Tuning the mean nearest-neighbour distance of SrCN2 (R-3m) by biaxial strain in the (0001) plane

At which biaxial strain in the (0001) plane does the mean nearest-neighbour distance of SrCN2 (R-3m) come to 1.5832 Å? The tolerance is 0.0005 Å. Runs are done with PBEsol in VASP 6.6.1. The choice is limited to -1.6, -0.8, 0, +0.8 and +1.6 %. Runs at other settings are not possible.

Run 1, at 0 %: 1.5804 Å. The result is too low. From physics, stretching a crystal usually moves its atoms apart. That points to +1.6 % as the next setting. +1.6 % gives 1.5859 Å. A straight line through the last two runs reaches the target at about +0.81 %. The nearest available setting is +0.8 %. It gives 1.5831 Å. The value is within the tolerance. The target was 1.5832 Å. Runs made: three runs.